Bulk modulus across crystals of space group Fdd2: locating a match

Task: among 12 crystals of space group Fdd2, find one with a bulk modulus of 187 GPa, within 10 GPa. The bulk modulus is calculated one candidate at a time with PET-OMat-S in UPET.

Known from earlier calculations, the volume per atom values of the candidates are as follows.

| candidate | volume per atom (Å³) |
|---|---|
| TiGaSb | 18.8 |
| Sr3As2 | 37.5 |
| WSiGe | 14.5 |
| Eu2AlPd2 | 23.3 |
| FeCoSb4 | 20.4 |
| NbVN2 | 9.9 |
| TaNbN2 | 11.0 |
| Au2O3 | 13.8 |
| Al2O3 | 8.6 |
| ZrHfN2 | 11.9 |
| CrCoSb4 | 21.6 |
| In2O3 | 12.8 |

For crystals of space group Fdd2, a larger volume per atom has mostly come with a lower bulk modulus in earlier results, and the choice uses this.

Starting with CrCoSb4 gives 68 GPa. The last result is below the target, so the search moves to a smaller volume per atom. ZrHfN2, with 11.9 Å³, gives 237 GPa. A straight line through the last two results puts the target at a volume per atom of about 14.8 Å³. Closest among those left is WSiGe (14.5 Å³), which gives 186 GPa. That matches 187 GPa within the tolerance, so this is the crystal.